The task is to find which of 14 crystals that contain palladium has a maximum atomic spin moment of 2.678 μB, within 0.100 μB. We calculate the maximum atomic spin moment for one candidate at a time with PBEsol in FLEUR MaX-R8.1. Earlier calculations give the density of states near the Fermi level for each of the candidates, as listed below.

```
candidate	DOS within 0.2 eV of the Fermi level (states/eV per atom)
Co6NiPd (Pmm2)	0.955
MnAlPd2 (Heusler)	0.469
Ni2Pd (Immm)	1.597
Fe3CoAuPd (Amm2)	0.672
MnFePd6 (Fm-3m)	0.778
MnPd2As (Heusler)	0.381
Fe4Ni2PdPt (Pmm2)	0.761
Fe3CoNiPd (Amm2)	0.858
Fe3Pd2 (I4/mmm)	0.754
Co2PdPt (Pmmm)	1.164
MnFeNi4Pd2 (P4/mmm)	0.715
Ni2PdPt (C2/m)	1.490
MnPd2Sb (Heusler)	0.431
Fe3Co4Pd (Pm)	0.855
```

The choice is guided by what earlier results show for crystals that contain palladium: where the density of states near the Fermi level is higher, the maximum atomic spin moment is mostly smaller.

We start with MnPd2Sb, which gives 3.909 μB. To bring the result down, we choose Fe3Co4Pd, whose density of states near the Fermi level of 0.855 states/eV per atom is higher. Its result is 2.670 μB. This crystal meets the target of 2.678 μB within the tolerance, so we stop after two runs.